Candidates from crystals of three elements with a prescribed volume per atom

Which of 9 crystals of three elements has a volume per atom of 14.220 Å³ within 0.800 Å³? To answer this, candidates were calculated one after another using PET-OMat-S as implemented in UPET 0.3.1.

The mean atomic mass of each candidate is already known and is listed below.

```
candidate  structure  mean atomic mass (u)
Mg3ZnSi2       Pn-3m                 32.41
NiRuGe2      Heusler                 76.26
HgZnTe2       P4/mmm                130.29
WMoN2           Pmm2                 76.95
Ta2VSi6         C222                 64.59
Ge3PbTe4          Cm                116.94
Ta5VC4         P-3m1                100.37
SiGePb2         C2/m                128.78
LiCoO2          R-3m                 24.47
```

Among crystals of three elements, a higher mean atomic mass has in earlier results mostly gone with a larger volume per atom. The selection of candidates was guided accordingly. We began with SiGePb2, obtaining a volume per atom of 29.538 Å³. This is too high, so a crystal with a lower mean atomic mass was chosen next: Ta2VSi6, with a mean atomic mass of 64.59 u. It gives 14.118 Å³. This is the crystal sought, identified after two runs.